Identifying, among crystals of space group Amm2, a crystal with a specified maximum zone-centre phonon frequency without LO shift

The aim here is to identify, among 13 crystals of space group Amm2, a crystal whose maximum zone-centre phonon frequency without LO shift equals 343.7 cm⁻¹ within 20.0 cm⁻¹. Candidates are calculated one after another with MACE-MPA-0 in MACE.

For each candidate, the mean nearest-neighbour distance has been determined in earlier calculations. These values are collected below.

| candidate | mean nearest-neighbour distance (Å) |
|---|---|
| Co9Cu | 2.478 |
| K3TaNb2O9 | 2.102 |
| HfGeO4 | 1.803 |
| Nb2Co5Ir | 2.528 |
| NaLaTi2O6 | 2.064 |
| PdPt3Ir2Si3 | 2.396 |
| Ni3Pd2PtSi3 | 2.362 |
| ZrHfNb2O8 | 2.062 |
| NiPd5Ge3 | 2.478 |
| Al3NiCuRu | 2.484 |
| La2YScO6 | 2.219 |
| ZrW2MoN2 | 2.087 |
| BaCaHf2O6 | 2.169 |

Previous results for crystals of space group Amm2 indicate that the maximum zone-centre phonon frequency without LO shift is mostly lower where the mean nearest-neighbour distance is larger. This relation informs the selection.

The search begins with ZrHfNb2O8, whose maximum zone-centre phonon frequency without LO shift is calculated to be 635.4 cm⁻¹. Since the value exceeds the target, the next candidate should have a larger mean nearest-neighbour distance. The choice falls on Ni3Pd2PtSi3 (2.362 Å), which gives 360.6 cm⁻¹. With this value, the crystal meets the target of 343.7 cm⁻¹ and the search is complete after two runs.